For Cs2SnCl6 (Fm-3m), we searched for the biaxial strain in the (001) plane yielding a density of 3.64 g/cm³ within 0.01 g/cm³, with each run calculated at the PBEsol level in Quantum ESPRESSO. Runs can be carried out only at -1.5, -0.75, 0, +0.75 and +1.5 %, with no intermediate settings.

We began at +1.5 %, which yields 3.52 g/cm³. With the current value too low, the choice of the next setting follows from the fact that stretching a crystal usually lowers its density. Accordingly, +0.75 % is calculated next and yields 3.55 g/cm³.

From a straight line through the last two points, the target should lie at roughly -1.50 %. The run at -1.5 %, the nearest setting available, yields 3.64 g/cm³. With this result inside the tolerance, the search stops, having taken three runs in total.

A full record of these runs, arranged in the order in which they were performed, is given in the table that follows.

\begin{tabular}{lr}
\hline
strain (\%) & density (g/cm³) \\
\hline
1.5 & 3.52 \\
0.75 & 3.55 \\
-1.5 & 3.64 \\
\hline
\end{tabular}